### Search over pressure for a target lattice parameter a in ScAlBi2O6 (P4/mmm)

The target is a lattice parameter a of 3.8894 Å ± 0.0050 Å for ScAlBi2O6 (P4/mmm). The pressure is varied, and each setting is evaluated with PET-OMAD-S in UPET. Only the settings 0, 4, 8 and 16 GPa can be used for the runs.

The first setting tested was 0 GPa, giving 3.9183 Å.
As the result is too high and pressure usually shortens the lattice parameters, the search was moved accordingly. With 8 GPa, 3.8636 Å was obtained.
A linear estimate from the last two results places the target near 4.2 GPa. The closest available setting is 4 GPa, which gave 3.8896 Å.
This is within the tolerance of the target, and the search was ended after three runs.